Using VASP with PBE, we search for the pressure that gives ScAlGaInO6 (Cm) a band gap of 2.76 eV, accepting any result within 0.02 eV of this value. The setup permits computations at 0, 2.5, 5 and 7.5 GPa, and no further settings are included in the series.

Starting at 0 GPa, we obtain 2.59 eV.

With the first run placed at the outermost setting and its result below the target, every remaining candidate lies on one side. The next step is 5 GPa, and it gives 2.80 eV.

The target lies between the results at 0 GPa and 5 GPa, so the next run is made at 2.5 GPa, between these two settings. It gives 2.70 eV.

The target of 2.76 eV is bracketed by the results for 2.5 GPa and 5 GPa, two neighbouring settings, but both remain outside the tolerance. Of the two, 5 GPa comes closest with 2.80 eV. Linear interpolation suggests that the target would be met at about 4.0 GPa.